To find which of 10 single layers that contain sulfur reaches a minimum direct gap of 1.694 eV within 0.030 eV, the candidates are calculated in turn with WC in SIESTA.

Earlier calculations provide the mean nearest-neighbour distance for every candidate, as shown in the following table.

| candidate | mean nearest-neighbour distance (Å) |
|---|---|
| TiSn3S8 | 2.5314 |
| PtSeS | 2.4465 |
| ZrHfSn2S8 | 2.5395 |
| ZrSn3S8 | 2.5809 |
| PtSnS4 | 2.4313 |
| Ga4TeSeS2 | 2.4155 |
| TiSeS | 2.4780 |
| W2Se3S | 2.4775 |
| Ga2SeS | 2.4050 |
| HfSn3S8 | 2.5753 |

Among single layers that contain sulfur, a larger mean nearest-neighbour distance has mostly gone with a smaller minimum direct gap in earlier results. This trend guides the choice of candidates.

The first candidate is HfSn3S8, with a calculated minimum direct gap of 1.170 eV. The last result falls short of the target, so TiSn3S8 is calculated next, with a smaller mean nearest-neighbour distance of 2.5314 Å. It gives 0.939 eV. The calculation for TiSn3S8 did not follow the rule of thumb and moved away from the target. This means the mean nearest-neighbour distance does not account for everything, and further candidates are tried. To bring the value up, the next candidate should have a smaller mean nearest-neighbour distance. The choice is PtSnS4, at 2.4313 Å, which gives 1.718 eV. This value matches 1.694 eV within the tolerance, so this crystal is the one that was looked for.